Which pressure gives CuSn3O4 (P4mm) the wanted density

For CuSn3O4 (P4mm), the pressure is changed until the density comes to 6.722 g/cm³, within 0.060 g/cm³. Method: r2SCAN+rVV10. Program: VASP. Runs are available only at 0, 1.5, 3 and 6 GPa.

The first run is at 0 GPa. It gives 6.173 g/cm³. The value is too low, and pressure raises the density. So 1.5 GPa comes next. It gives 6.427 g/cm³. A straight line through the two latest runs meets the target at about 3.2 GPa. At 3 GPa, the nearest setting, the run gives 6.617 g/cm³. Still short of the target, in the right direction. The next run is at 6 GPa, giving 6.912 g/cm³. Neither 3 GPa nor 6 GPa gives a result within the tolerance, though 6.722 g/cm³ lies between the two. The best available is 3 GPa, which gives 6.617 g/cm³. Interpolating linearly gives about 4.1 GPa for the target.